# Tuning the lattice parameter b of Si3Sn (R3m) by share of Si replaced by Pb

Goal: a lattice parameter b of 4.1995 Å (within 0.0400 Å) for Si3Sn (R3m), reached by changing the share of Si replaced by Pb. Calculations were done with SevenNet-l3i5 in SevenNet 0.13.0. The possible settings were 0, 16.7, 50 and 100 %, and runs were restricted to these.

The first run, at 50 %, gave 4.4203 Å. The value was above the target. Since the direction was not yet known, we tried 16.7 % next and got 4.1971 Å. This was close enough to 4.1995 Å, which ended the search after two runs.